Adjusting strain along [110] under uniaxial stress to reach a target volume per atom for SiO2 (rutile)

This section describes a search for the strain along [110] under uniaxial stress at which the calculated volume per atom of SiO2 (rutile) equals 7.61 Å³ within 0.01 Å³. All runs used LDA as implemented in SIESTA 5.4.2. Runs are available at -3.6, -2.4, -1.2 and 0 % and at no other settings.

At 0 %, the calculated value is 7.68 Å³.

The current value is too high. As stretching a crystal usually gives it more volume, the appropriate next setting is -2.4 %, and this yields 7.54 Å³.

From the last two runs, a linear estimate puts the target at approximately -1.2 %. At -1.2 %, the closest available setting, the value is 7.61 Å³.

This meets the target within the tolerance, and the search is therefore complete.